Finding the biaxial strain in the (001) plane at which Pd (fcc) has the wanted volume per atom

We want to find the biaxial strain in the (001) plane at which the volume per atom of Pd (fcc) comes to 14.79 Å³, to within 0.01 Å³, using r2SCAN calculations in the unnamed code. The available settings are -3, -2, -1 and 0 %, and any answer must come from this list.

Our first calculation was done at 0 %. It gives 14.93 Å³.

Our current value was too high. Physics helps here: stretching a crystal usually gives it more volume. That fixes the side of the next setting, −2 %, and the run there gave 14.79 Å³.

That meets the target of 14.79 Å³ within the tolerance, which ends the search after two runs.